**Exercise: searching crystals of space group R3m for a wanted c-axis lattice thermal conductivity at 300 K**

Which crystal has a c-axis lattice thermal conductivity at 300 K of 53.9 W/(m K), within 0.9 W/(m K)? There are 11 crystals of space group R3m to choose from. We calculate the c-axis lattice thermal conductivity at 300 K for one at a time, with PET-OMat-S in UPET.

The table lists the known mean atomic mass of each candidate.

```
candidate    mean atomic mass (u)
Al2In3N5                     46.8
Ga3B2As5                     60.5
Cd5Te4Se                    115.1
Al2In3P5                     55.3
GaAlSb2                      85.1
Al2In3As5                    77.3
Cd5TeSeS3                    86.5
Ga7Sb2As2P3                  69.6
In5SbAs3P                    95.2
TiSiC2                       25.0
Al2In3Sb5                   100.7
```

What do earlier results tell us? For crystals of space group R3m, the c-axis lattice thermal conductivity at 300 K is mostly lower when the mean atomic mass is higher. We pick candidates with this in mind.

We start with Cd5Te4Se. The result is 3.7 W/(m K).

The value falls short of the target. Next is TiSiC2, with a lower mean atomic mass, namely 25.0 u. The calculation gives 54.4 W/(m K).

This is the crystal sought. We found it after two runs.